Selecting from films that contain nickel by work function

The task is to find, among 14 films that contain nickel, a crystal with a work function of 4.63 eV, within 0.04 eV. The work function is computed for one candidate after another, using PBE in Quantum ESPRESSO 7.5. Earlier calculations provide one number per candidate, the mean nearest-neighbour distance. The table shows them.

| candidate | crystal structure | film | mean nearest-neighbour distance (Å) |
|---|---|---|---|
| Ni2SiGe(010) | Pmn2_1 | 10.7 Å | 2.3314 |
| GaNi2Bi(100) | Pmn2_1 | 8.1 Å | 2.4886 |
| CdNiSe2(11-20) | R3m | 4.1 Å | 2.3507 |
| NiPdGe2(100) | Pmn2_1 | 7.1 Å | 2.3926 |
| Al3Ni2Cu2(001) | C2/m | 17.6 Å | 2.4658 |
| FeNi(110) | P4/mmm | 8.9 Å | 2.4824 |
| CoNiSi4(11-20) | R-3m | 7.6 Å | 2.3206 |
| NiB(001) | Cmcm | 8.9 Å | 1.9366 |
| NiBi(10-10) | NiAs type | 14.5 Å | 2.6501 |
| AlNi(110) | CsCl type | 16.4 Å | 2.4791 |
| ZrTiNi2(010) | – | 10 Å, Ti at the surface | 2.5500 |
| ZnNi(110) | P4/mmm | 3.8 Å | 2.4523 |
| Al2Ni3Sb2(010) | Cm | 5.9 Å | 2.4805 |
| TaNiSi2(100) | Pmn2_1 | 4.1 Å | 2.3571 |

Earlier results for films that contain nickel show a trend. Those with a larger mean nearest-neighbour distance mostly have a smaller work function. We use this to guide the choice.

The first candidate is NiPdGe2(100). Its work function comes out as 4.47 eV. We are below the target. We therefore move to a smaller mean nearest-neighbour distance. The candidate CoNiSi4(11-20) has 2.3206 Å and gives 4.94 eV. The linear estimate gives a mean nearest-neighbour distance of 2.3681 Å. The best match left is TaNiSi2(100), at 2.3571 Å. The calculation gives 4.37 eV. Too low. Next comes Ni2SiGe(010), with a smaller mean nearest-neighbour distance of 2.3314 Å. It yields 4.64 eV. The tolerance is met. We have found the crystal after four runs.